**Finding a crystal with a given formation energy among crystals of four elements**

I search 14 crystals of four elements for a formation energy of −0.4607 eV/atom, within 0.0900 eV/atom, calculating each candidate in turn with SevenNet-0 in SevenNet 0.13.0.

I start from the known mean atomic mass of the candidates, listed here.

| candidate | structure | mean atomic mass (u) |
|---|---|---|
| CoPtSiGe | Pmn2_1 | 88.68 |
| Zn2Hg2SeS3 | P3m1 | 88.39 |
| MgCuNF | P3m1 | 30.21 |
| Sr2ZrSnS6 | P-3m1 | 57.75 |
| MgZnSn2O6 | R3 | 42.31 |
| Li2AgAuO2 | Fmmm | 58.45 |
| MgZn2Cd3O6 | Cm | 49.02 |
| HfTiNb2O8 | C222 | 45.01 |
| TiNb3CN3 | R3m | 47.58 |
| CoPdPt2Si4 | Pm | 83.48 |
| NiPdSiGe | Pmm2 | 66.46 |
| K2CuPbCl6 | Fm-3m | 56.16 |
| HfTi2GeO8 | Pm | 39.57 |
| LiInIr4O8 | F-43m | 72.76 |

For crystals of four elements, earlier results link a higher mean atomic mass to a higher formation energy in most cases. I pick candidates with this in mind.

I start with CoPdPt2Si4, which gives −0.6200 eV/atom. Since this falls short, the next candidate should have a higher mean atomic mass. I choose Zn2Hg2SeS3, at 88.39 u, and get −0.4351 eV/atom. With this crystal the search is complete after two runs.